The question addressed here is the share of Mo replaced by W needed for the elastic constant C13 of TaMo3CN3 (P3m1) to reach 182.7 GPa within 0.8 GPa. It is answered by PET-OMat-S calculations run in UPET. Calculations are available only at 0, 33.3, 66.7 and 100 %.

Beginning at 0 %, the calculation returns 203.8 GPa.

A value that is too high at the extreme setting of the range leaves only one direction open. The search continued with 66.7 % and obtained 181.1 GPa.

Because the target lies between the values at 0 % and 66.7 %, the search continues at 33.3 %, where the result is 183.1 GPa.

With this result inside the tolerance, the search is complete.

An interpolation between the calculated points puts exactly 182.7 GPa at about 40.0 %.